The question is which of 10 crystals of space group C2 has a band gap of 1.671 eV, within 0.040 eV. I calculated the band gap one candidate at a time with HSE12 in VASP. I took the crystal structures from an earlier relaxation with HSE06 and did not relax them again.

These are the candidates and their mean atomic mass, which I already had.

```json
[
  {"candidate": "MgCu2GeSe2S2", "mean atomic mass (u)": 56},
  {"candidate": "In2CuAgTe2Se2", "mean atomic mass (u)": 102},
  {"candidate": "Cu2GePbSe2S2", "mean atomic mass (u)": 79},
  {"candidate": "CaCu2GeSe2S2", "mean atomic mass (u)": 58},
  {"candidate": "ZnCu2GeSe2S2", "mean atomic mass (u)": 61},
  {"candidate": "Cd2Si2SbAs3", "mean atomic mass (u)": 78},
  {"candidate": "Cd2Si2Sb3As", "mean atomic mass (u)": 90},
  {"candidate": "CdCu2GeSe2S2", "mean atomic mass (u)": 67},
  {"candidate": "ZnCuAgSnSe4", "mean atomic mass (u)": 84},
  {"candidate": "MgBe3Ge4P8", "mean atomic mass (u)": 37}
]
```

In earlier results for crystals of space group C2, the ones with a higher mean atomic mass mostly had a smaller band gap, which is what I used here. I started with ZnCuAgSnSe4, which gives 1.304 eV. That is too low. The next candidate has a lower mean atomic mass. It is CdCu2GeSe2S2, at 67 u, and it gives 1.652 eV. That matches 1.671 eV, so this is the crystal I was after, found in two runs.